We search among 12 antimony-doped crystals for one whose substitution energy equals 2.1 eV to within 0.2 eV. Each candidate is calculated in turn, using r2SCAN in the unnamed plane-wave code. From earlier calculations, we know the distance to the site's neighbours of each candidate. The values are collected in the table below.

\begin{tabular}{lrrr}
\hline
candidate & crystal structure & defect & mean distance to neighbours (Å) \\
\hline
ZnS & P6\_3mc & Sb-doped, cell of 32 atoms & 2.5392 \\
ScInTe2 & R3m & Sb-doped, cell of 28 atoms & 2.9641 \\
In2CuAsSe2 & I-4m2 & Sb-doped, cell of 30 atoms & 2.6553 \\
HfSi2 & Cmcm & Sb-doped, cell of 30 atoms & 2.7945 \\
HfMoAs4 & Cm & Sb-doped, cell of 36 atoms & 2.9080 \\
TiPtTe2Se2 & – & Sb-doped, sheet, cell of 24 atoms & 2.8484 \\
Ga2S3 & P6\_1 & Sb-doped, cell of 30 atoms & 2.5999 \\
Nb5Si3 & P6\_3/mcm & Sb-doped, cell of 32 atoms & 2.8908 \\
Si9Sn & R3m & Sb-doped, cell of 40 atoms & 2.5611 \\
CdPb3Te4 & R-3m & Sb-doped, cell of 32 atoms & 3.1155 \\
TaNbC2 & P-6m2 & Sb-doped, cell of 32 atoms & 2.1869 \\
MgCN2 & P6\_3/mmc & Sb-doped, cell of 72 atoms & 2.4796 \\
\hline
\end{tabular}

For antimony-doped crystals, earlier results suggest that the distance to the site's neighbours and the substitution energy tend to move in opposite directions: a larger distance to the site's neighbours mostly comes with a lower substitution energy. This guides the choice of candidates.

We start with Sb-doped Si9Sn, for which the calculation gives 0.4 eV. Since the value lies below the target, we turn to a crystal with a smaller distance to the site's neighbours, namely Sb-doped MgCN2 with 2.4796 Å, and obtain 6.8 eV. A linear estimate from the last two results places the target at a distance to the site's neighbours of roughly 2.5395 Å. Among those left, Sb-doped ZnS, with 2.5392 Å, is nearest, and its result is 3.4 eV. The results gathered so far, read alongside the rule that steered the search, point to a distance to the site's neighbours somewhere between 2.5392 Å and 2.5611 Å for the crystal we are looking for. None of the remaining candidates lies in that range, so the search stops here. Of all the crystals computed, Sb-doped ZnS came nearest, at 3.4 eV.